## Crystals of space group Pm: looking for a suitable maximum zone-centre phonon frequency without LO shift

I looked for one of 9 crystals of space group Pm with a maximum zone-centre phonon frequency without LO shift of 816.25 cm⁻¹ within 20.00 cm⁻¹, calculating the candidates one by one with SevenNet-0 in SevenNet.

Here are the mean nearest-neighbour distances of the candidates, as known from previous calculations:

| candidate | mean nearest-neighbour distance (Å) |
|---|---|
| Nb2VPO10 | 1.7696 |
| B6Sb2AsP3 | 2.0397 |
| Pd4PtRuSi3 | 2.4440 |
| YAl2GaO6 | 1.8814 |
| Ta3VMo2C6 | 2.1571 |
| NiIr3Si4 | 2.4022 |
| Ni3PtSi3Ge | 2.3476 |
| Ni2PtRuSi4 | 2.3825 |
| CuAgPdSn | 2.7571 |

For crystals of space group Pm, previous results suggest that where the mean nearest-neighbour distance is larger, the maximum zone-centre phonon frequency without LO shift is mostly lower. I let that guide the search. I started with Pd4PtRuSi3, which came out at 341.39 cm⁻¹. Being below the target, this pointed towards a smaller mean nearest-neighbour distance, so I took YAl2GaO6 next, with a mean nearest-neighbour distance of 1.8814 Å, and got 821.87 cm⁻¹. So this is the crystal in question, and the search ended after two runs.